# Identifying a crystal with the required band gap among crystals that contain sulfur

Calculations with G0W0@LDA in ABINIT are carried out on 14 crystals that contain sulfur, one at a time, to find one with a band gap of 4.49 eV, within 0.10 eV. All calculations were performed on structures that had been relaxed beforehand with PBEsol.

Each candidate is listed below together with its mean atomic mass, which is already known.

```
candidate            mean atomic mass (u)
KLiS (P4/nmm)                       26.03
ZnS (wurtzite)                      48.72
Na2Mg2CS (P4mm)                     23.11
Pb2TeS (R-3m)                      143.51
Li4SO (P-43m)                       12.64
Cd2SeS (P-4m2)                      83.96
MgCd2S3 (P3m1)                      57.55
Sr2SeS (P4/mmm)                     71.57
BaZrS3 (P3m1)                       64.95
CaS (rock salt)                     36.07
Mg2SeS (P-4m2)                      39.91
Zn2TeS (P-4m2)                      72.60
Rb2S (antifluorite)                 67.67
Na2S (antifluorite)                 26.01
```

Earlier results for crystals that contain sulfur show that those with a higher mean atomic mass mostly have a smaller band gap. This relation is used to guide the choice of candidates. The search begins with Pb2TeS. Its band gap is calculated to be 0.71 eV. This is too low, so a crystal with a lower mean atomic mass is chosen next: MgCd2S3, with a mean atomic mass of 57.55 u. It gives 2.73 eV. As the result is too low, a candidate with a lower mean atomic mass is taken next. For Li4SO (12.64 u), the calculation gives 4.53 eV. With this result the search is complete after three runs. The crystal matches 4.49 eV within the tolerance.